At which share of Sn replaced by Al does the density of V3Sn (Pm-3n) come to 5.96 g/cm³, within a tolerance of 0.10 g/cm³? To answer this, a series of r2SCAN calculations was run in the unnamed code. Calculations are available only at 0, 25, 50, 75 and 100 %, so the answer can be given only in terms of these settings.

The search begins at 50 %, where the calculation yields 6.53 g/cm³. Since the result is too high and the direction of change is not yet known, a second run is carried out at 25 %, which yields 7.00 g/cm³.

A straight line through the last two runs reaches the target at about 80 %. The nearest available setting is 75 %, which gives 5.99 g/cm³. With this value inside the tolerance, the search is complete, having taken three runs in total.